Finding a target mean nearest-neighbour distance among crystals that contain aluminium

Which of 15 crystals that contain aluminium has a mean nearest-neighbour distance of 2.414 Å, within 0.040 Å? The mean nearest-neighbour distance is calculated for one candidate at a time with PBEsol in the unnamed plane-wave code. The table below lists the mean atomic mass already known for each candidate.

| candidate | structure | mean atomic mass (u) |
|---|---|---|
| Ga3AlAs4 | Pm-3m | 67.0 |
| AlIn | Pm | 70.9 |
| ScAl3O6 | R-3 | 22.2 |
| LaAl2RuO6 | R32 | 39.0 |
| Al4In2BiAs4P | P3m1 | 73.1 |
| Al4FeOs | Pmc2_1 | 59.0 |
| TiTaAl2Ru4 | R-3m | 85.9 |
| YAlN2 | C2/m | 36.0 |
| Al5B2Sb2As5 | R3m | 55.3 |
| AlInSn4P2 | P-6m2 | 84.8 |
| Al4GeSb2Te | I-42m | 69.0 |
| TiAl3O6 | R3 | 22.5 |
| AlGa4As3P2 | I-4m2 | 59.3 |
| AlGa4InN6 | R3 | 42.1 |
| Al3In3SbAs4P | Cm | 73.2 |

Earlier results for crystals that contain aluminium show that those with a higher mean atomic mass mostly have a larger mean nearest-neighbour distance. This guides the choice. First calculated: Al4In2BiAs4P, at 2.497 Å. To bring the value down, Al4GeSb2Te is taken next, with a lower mean atomic mass of 69.0 u. It gives 2.544 Å. Al4GeSb2Te does not follow the rule of thumb: its result moved away from the target. Other factors besides mean atomic mass play a part. Since the value is above the target, a candidate with a lower mean atomic mass follows: AlGa4As3P2, at 59.3 u. Result: 2.402 Å. This is the crystal sought, and the search ends.